# Finding the strain along [0001] under uniaxial stress that gives SrSb2O6 (P-31m) a chosen minimum direct gap

The question is this. At what strain along [0001] under uniaxial stress does the minimum direct gap of SrSb2O6 (P-31m) reach 3.260 eV, within 0.004 eV? We answer it with PBEsol calculations in Quantum ESPRESSO 7.5. Only a fixed set of settings is allowed: -3, -2, -1 and 0 %.

We start at 0 %. The result is 3.271 eV.

The first setting was the outermost one available. Its value was too high. So the remaining choices all lie on one side. We try −1 % next and obtain 3.250 eV. The target of 3.260 eV lies between the results for −1 % and 0 %. These are neighbouring settings. Neither result is within the tolerance. The closest is −1 %, at 3.250 eV. A straight line between the two reaches the target at about −0.5 %.